Search over strain along [0001] under uniaxial stress for HfNbSi2C4 (P3m1). Goal: transverse strain -0.213 % ± 0.040 %. Each run uses PBEsol in GPAW. The available settings are limited to -1.5, -0.75, +0.75 and +1.5 %.

Run 1 at +1.5 % yields -0.389 %. The result so far is too low, and a crystal that is stretched in one direction usually shrinks across it. This points to -0.75 %, which gives 0.240 %.

The last two runs, joined by a straight line, put the target near +0.87 %. The run at +0.75 %, the closest setting available, gives -0.190 %. This meets the target of -0.213 % within tolerance, so no further runs are needed.